At which pressure does the longitudinal speed of sound of MoSi2 (I4/mmm) reach 8.6 km/s, within 0.1 km/s? We answer this with PET-OMAD-S calculations in UPET 0.3.1. Only the settings 0, 5, 10 and 15 GPa are available for runs.

A first run at 5 GPa returns 8.3 km/s. Since the value is too low and the direction is unknown, we try 15 GPa. This gives 8.8 km/s. The last two runs define a line that meets the target near 11.0 GPa. Running at 10 GPa, the nearest setting, gives 8.6 km/s. This meets the target of 8.6 km/s within the tolerance, and the search stops.